We look for a crystal with a density of 5.5 g/cm³, give or take 0.4 g/cm³, among 13 crystals of space group I4/mmm. Each candidate is calculated in turn with PBE in the unnamed code. Below are the candidates together with their known mean atomic mass.

```
candidate  mean atomic mass (u)
MoAs3                        80
Nb3Sn                        99
Zr2AgO4                      51
In2RuW2                     140
CdF2                         50
Ta2Ru                       154
RhH2                         35
Ta2Sn                       160
Y3Ti                         79
CsC2                         52
ScRu3                        87
Hf4Si                       148
Si5N                         26
```

To choose among the candidates, we relied on a trend seen in earlier results for crystals of space group I4/mmm: a higher mean atomic mass mostly comes with a higher density.

The first candidate is In2RuW2, and its density comes out as 11.7 g/cm³. To bring the value down, we take Zr2AgO4, which has a lower mean atomic mass (51 u). This gives 5.7 g/cm³. That matches the target of 5.5 g/cm³, and the search stops after two runs.